I want to find the thickness of a film with (11-20) faces at which SrCdSnH2 (P3m1) has an ionisation energy of 4.312 eV, to within 0.010 eV. The runs use PBEsol in the unnamed code. The calculations can be set up at 7.1, 9.5, 11.9 and 14.2 Å, and at no other settings.

The run at 11.9 Å comes out at 4.266 eV. That is too low. With one run it is not yet clear which way to go, so a second run is made at 7.1 Å. It gives 4.410 eV. The target lies between the results at 7.1 Å and 11.9 Å, so the next run is at 9.5 Å, between them. It gives 4.318 eV. This meets the target of 4.312 eV within the tolerance, which ends the search.